### Finding the strain along [100] under uniaxial stress that gives W3MoC4 (Imm2) a chosen density

Our question is at what strain along [100] under uniaxial stress the density of W3MoC4 (Imm2) reaches 14.204 g/cm³, allowing a tolerance of 0.010 g/cm³. To answer it, we run calculations with PBEsol in GPAW. Only -1.5, -0.75, 0, +0.75 and +1.5 % are available as settings for the runs, and any answer must be chosen from among them.

A first run at 0 % gives us 14.082 g/cm³.
Because the current value is too low, we need to push it the other way. Here a basic physical fact helps: stretching a crystal usually lowers its density. Following it, we choose -1.5 % and obtain 14.198 g/cm³.
The result lies within the tolerance, which means the search is finished. Reaching 14.204 g/cm³ took two runs.